Which of 11 crystals that contain zirconium had a mean nearest-neighbour distance of 2.018 Å, within 0.030 Å? The mean nearest-neighbour distance was calculated for one candidate at a time with WC in SIESTA 5.4.2. For each candidate, the mean atomic mass was known beforehand:

| candidate | mean atomic mass (u) |
|---|---|
| ZrTiPb2O6 (P4/mmm) | 64.9 |
| Zr2HfPb3O9 (Cmmm) | 75.1 |
| ZrAs (rock salt) | 83.1 |
| ZrO2 (I4/m) | 41.1 |
| ZrHf2GeO8 (Pmm2) | 54.1 |
| ZrTaSi2 (P2_1/m) | 82.1 |
| ZrSi5C6 (P3m1) | 25.3 |
| Zr3TiN4 (P4/mmm) | 47.2 |
| ZrHfSe4 (P-4m2) | 97.6 |
| BaSrZr2O6 (Amm2) | 50.3 |
| Zr2HfGeS8 (C222) | 57.5 |

Earlier results for crystals that contain zirconium showed that those with a higher mean atomic mass mostly had a larger mean nearest-neighbour distance, and this guided the choice.

The search began with Zr2HfPb3O9, which gave 2.208 Å.

With the result too high, the next pick was Zr2HfGeS8, whose mean atomic mass was lower at 57.5 u. It gave 2.457 Å.

Contrary to the rule of thumb, Zr2HfGeS8 took the value further from the target. The mean atomic mass alone did not decide the outcome, and the search continued. With the result too high, the next pick was ZrSi5C6, whose mean atomic mass was lower at 25.3 u. It gave 1.924 Å.

With the result too low, the next pick was ZrO2, whose mean atomic mass was higher at 41.1 u. It gave 1.995 Å.

This was the crystal in question, since its value lay within the tolerance of the target.